At which biaxial strain in the (001) plane does the in-plane stress of TiV4Si3 (I4/mcm) reach 8.366 GPa, within 0.900 GPa? Calculations with PBE in VASP answer this. The available settings are -2.4, -1.2, +1.2 and +2.4 %, and no other values can be run.

The search begins with a run at +1.2 %, which gives 4.666 GPa.
It is known that more stretching needs more tensile stress. Since the value so far is too low, this points the search toward +2.4 %, and that setting gives 8.929 GPa.
So +2.4 % is the setting we were looking for: it gives 8.929 GPa, which meets the target, and it took two runs to get there.
For exactly 8.366 GPa, interpolation between the runs gives a setting of about +2.24 %.